At which biaxial strain in its plane does the minimum direct gap of PbSnS2 (single layer) come to 2.557 eV, within 0.009 eV? This is answered with GLLB-SC in GPAW. The crystal structures had been relaxed with PBE before these calculations. The available runs are limited to -0.75, 0, +0.75 and +1.5 %.

The first run, at +0.75 %, gives 2.638 eV. This is above the target. A second run, at −0.75 %, is needed to find the direction. It gives 2.528 eV. Between −0.75 % and +0.75 %, the value passes the target. So 0 % is tried next. It gives 2.575 eV. Between −0.75 % and 0 % there is no further setting. The target of 2.557 eV falls between their results, but neither lies within the tolerance. So the search stops here. The closer one is 0 %, giving 2.575 eV. A linear estimate places the target at about −0.29 %.